Which of 12 crystals of three elements has a Young's modulus of 266.76 GPa, within 10.00 GPa? We calculate the Young's modulus one candidate at a time with r2SCAN in the unnamed code.

Earlier calculations give the volume per atom of each candidate, listed below.

```
candidate  structure  volume per atom (Å³)
TiAlRu          I4mm                  14.7
YSc2N3         P-3m1                  12.5
MgGa2Te4         I-4                  32.7
Ge4TeSe3         R3m                  25.1
WPN             P3m1                  12.3
AlGa3Co4       Im-3m                  11.4
InCuSe2        P-4m2                  24.6
TiAl2Pt         P3m1                  15.7
Th4AsP3        Im-3m                  23.0
K2PdC2         P-3m1                  23.8
MgSn2Sb2        R-3m                  28.5
Cu2RhIr         P3m1                  13.0
```

Past results for crystals of three elements point the way: a larger volume per atom has mostly come with a lower Young's modulus, and the choice follows from that.

The search begins with YSc2N3. Its Young's modulus is 353.15 GPa. Being too high, this points towards a larger volume per atom. The candidate TiAlRu, with a volume per atom of 14.7 Å³, gives 235.78 GPa. Drawing a straight line through the last two points, the target should sit at a volume per atom near 14.1 Å³. The closest remaining candidate is Cu2RhIr at 13.0 Å³, which gives 262.02 GPa. We have our answer: Cu2RhIr, with 262.02 GPa. That took three runs.